Finding the biaxial strain in the (001) plane that gives RuO2 (rutile) a chosen density

At what biaxial strain in the (001) plane does the density of RuO2 (rutile) reach 7.39 g/cm³, within 0.02 g/cm³? Calculations with HSE06 in the unnamed code answer this. Only a limited set of settings is available. It consists of -2.25, -1.5, -0.75 and 0 %.

At 0 %, the first run gives 7.22 g/cm³. We know that stretching a crystal usually lowers its density. The current value is too low. This points to -1.5 % as the next setting. The result is 7.36 g/cm³. That step went the right way, but not far enough. So -2.25 %, further on, comes next. It gives 7.44 g/cm³. No setting meets the tolerance. The target of 7.39 g/cm³ lies between the results for -2.25 % and -1.5 %, which are neighbours. Neither is close enough. The closest is -1.5 %, with 7.36 g/cm³. A straight line between the two results reaches the target at about -1.78 %.